# A search among crystals of two elements for a chosen elastic constant C44

I sought, among 11 crystals of two elements, a crystal with an elastic constant C44 of 193.72 GPa within 5.00 GPa. The elastic constant C44 was computed with vdW-DF-cx in VASP 6.6.1, one candidate at a time. From earlier calculations, the mean nearest-neighbour distance of each candidate is already known. I list these values in the following table.

<table>
<tr><th>candidate</th><th>mean nearest-neighbour distance (Å)</th></tr>
<tr><td>FePd (CsCl type)</td><td>2.602</td></tr>
<tr><td>GaAs (zinc blende)</td><td>2.459</td></tr>
<tr><td>NaIn3 (Cu3Au type)</td><td>3.289</td></tr>
<tr><td>CdO (rock salt)</td><td>2.358</td></tr>
<tr><td>GaSb (zinc blende)</td><td>2.655</td></tr>
<tr><td>GaP (zinc blende)</td><td>2.360</td></tr>
<tr><td>FeMo (CsCl type)</td><td>2.574</td></tr>
<tr><td>ZnO (rock salt)</td><td>2.142</td></tr>
<tr><td>VC (rock salt)</td><td>2.068</td></tr>
<tr><td>LaIn3 (Cu3Au type)</td><td>3.336</td></tr>
<tr><td>NbC (rock salt)</td><td>2.242</td></tr>
</table>

My choice is guided by earlier results for crystals of two elements, in which those with a larger mean nearest-neighbour distance mostly show a lower elastic constant C44. The search starts with NaIn3. Its elastic constant C44 is 15.74 GPa. This is too low, so I turned to a crystal with a smaller mean nearest-neighbour distance: VC, whose mean nearest-neighbour distance is 2.068 Å. It gives 193.51 GPa. This crystal is the one sought, and two runs were enough to find it.